### K2MgH4 (I4/mmm): which biaxial strain in the (001) plane gave the band gap we were after

What we set out to find was the biaxial strain in the (001) plane that brought the band gap of K2MgH4 (I4/mmm) to 3.314 eV within 0.005 eV, using PBEsol calculations in the unnamed code. Only the settings 0, +1.2, +2.4 and +3.6 % are admissible for the calculations.

To begin with we ran at 0 %, and the result was 3.337 eV. That first run, at the outermost setting, gave a value that was too high. Nothing lay past it, so we went the other way to +1.2 %, and the result was 3.313 eV. That landed within the tolerance, which ended the search.